**The effective electron mass of crystals that contain zinc compared with a target value**

Among 9 crystals that contain zinc, the question is which has an effective electron mass of 0.322 mₑ, within 0.020 mₑ. To answer it, candidates are calculated in turn with mBJ in VASP. All structures were first relaxed with HSE06. Only then were the listed properties calculated, with a different method.

Earlier calculations give the band gap for every candidate, as listed below.

```
candidate   structure  band gap (eV)
ZnS              P3m1          3.666
MgZnC2N4         P2/m          3.644
Zn4CdSe3S2        R3m          2.704
ZnSiN2         Pna2_1          4.417
Mg3ZnC4N8        R-3m          4.071
InGaZnO4          R3m          2.935
Mg3ZnSe4        P-43m          3.545
MgZn3C4N8        R-3m          3.623
ZnCN2           I-42d          5.176
```

For crystals that contain zinc, previous results suggest a simple guide: where the band gap is larger, the effective electron mass is mostly larger as well. The candidates are picked with this in mind.

The search starts with Mg3ZnC4N8, which gives 0.722 mₑ. The value is too high. A smaller band gap should help, so InGaZnO4 (2.935 eV) is next. Its result is 0.330 mₑ. That is within the tolerance of the target, and this crystal is the one we wanted.